**Screening crystals that contain gallium by minimum direct gap**

Using LDA in CP2K 2026.2, we searched among 13 crystals that contain gallium for one whose minimum direct gap is 3.6 eV, allowing a deviation of 0.1 eV, and calculated the candidates one by one.

The mean nearest-neighbour distance of each candidate is known from earlier calculations and is listed in the table below.

| candidate | structure | mean nearest-neighbour distance (Å) |
|---|---|---|
| Al4GaP5 | R3m | 2.3474 |
| GaHO2 | Pmn2_1 | 1.3783 |
| GaInN2 | P-4m2 | 2.0053 |
| Ga4As3P | Pc | 2.3855 |
| Al2GaSb3 | P3m1 | 2.6324 |
| ScAlGaInN4 | Cm | 2.1093 |
| ZnGa2Te4 | I-4 | 2.6195 |
| Ga5InN6 | Cm | 1.9494 |
| AlGa5Sb6 | P31m | 2.6208 |
| GaInO3 | P6_3/mmc | 1.9812 |
| Al2GaAs3 | P3m1 | 2.4357 |
| Al2GaInO6 | P-6m2 | 1.9651 |
| Al4GaAs5 | R3m | 2.4366 |

The selection was guided by the trend seen earlier for crystals that contain gallium, in which a larger mean nearest-neighbour distance mostly comes with a smaller minimum direct gap. The search opened with GaInN2, which gave 0.4 eV. That was lower than wanted, so the search continued with GaHO2, which has a smaller mean nearest-neighbour distance at 1.3783 Å. Its result was 3.6 eV. That matches the target of 3.6 eV, and the search was complete.